Among 17 point defects in crystals that contain selenium, one is sought whose change in volume per atom equals -1.425 % within 0.100 %. Each candidate is calculated in turn with rVV10 in the unnamed code. Earlier calculations give the distance to the site's neighbours of each candidate, as listed in the following table.

```
candidate    crystal structure                      defect  mean distance to neighbours (Å)
Bi4Se3                    R-3m  In-doped, cell of 28 atoms                           2.9835
NbSnSeS3                    Cm   N-doped, cell of 36 atoms                           1.8374
TiMo3Te2Se6               Imm2  Br-doped, cell of 24 atoms                           2.6324
ZrMoSe4                  P-6m2  Sb-doped, cell of 24 atoms                           3.0916
NbWTeSe3                  P3m1  Ta-doped, cell of 24 atoms                           2.6307
SiSe2                     Ibam   V-doped, cell of 36 atoms                           2.3670
WMo3Te6Se2                P3m1  Sc-doped, cell of 48 atoms                           2.7802
WTeSe                   P6_3mc  Cl-doped, cell of 24 atoms                           2.5792
TaMoTeSe3                 P3m1  Sc-doped, cell of 24 atoms                           2.7720
GaTlSeS                  P-6m2  Fe-doped, cell of 32 atoms                           2.3715
ReW3SeS7                  P3m1   F-doped, cell of 36 atoms                           2.3322
WSe2                  P6_3/mmc  Al-doped, cell of 24 atoms                           2.5724
SbAsSe3                   Pnma  Mg-doped, cell of 40 atoms                           2.7453
Zr3TiTe7Se                P3m1   P-doped, cell of 36 atoms                           2.5576
Hf3TaTeSe7                P3m1  Re-doped, cell of 48 atoms                           2.6693
NbSe2                 P6_3/mmc  Ta-doped, cell of 24 atoms                           2.6280
MoTeSe                   P-6m2   N-doped, cell of 24 atoms                           2.0263
```

For point defects in crystals that contain selenium, earlier results show a general trend: where the distance to the site's neighbours is larger, the change in volume per atom is mostly larger. This trend guides the choice.

The first candidate is Cl-doped WTeSe, whose change in volume per atom comes out as -0.584 %. This is too high, so the next candidate should have a smaller distance to the site's neighbours: V-doped SiSe2, with 2.3670 Å. It gives -0.221 %. Here the rule of thumb fails: V-doped SiSe2 moves the result away from the target. The distance to the site's neighbours alone cannot predict the outcome, so the search proceeds. Since the result is above the target, a crystal with a smaller distance to the site's neighbours is chosen next. This is N-doped MoTeSe, whose distance to the site's neighbours is 2.0263 Å, and its result is -1.470 %. Since this result is within the tolerance of the target value, the search among the candidates is complete.